The aim is to find the pressure at which the change in volume per atom of Y (hcp) reaches −3.3 %, within 0.4 %. This is determined by calculations with PBE in CP2K. Of all conceivable settings, runs are possible only at 1.5, 3, 4.5 and 6 GPa.

At 3 GPa, the first calculation yielded −6.5 %. The value falls short of the target, and with a single point the direction of change is unknown. A second calculation at 1.5 GPa gave −3.4 %. This lies within the tolerance, and the search was completed.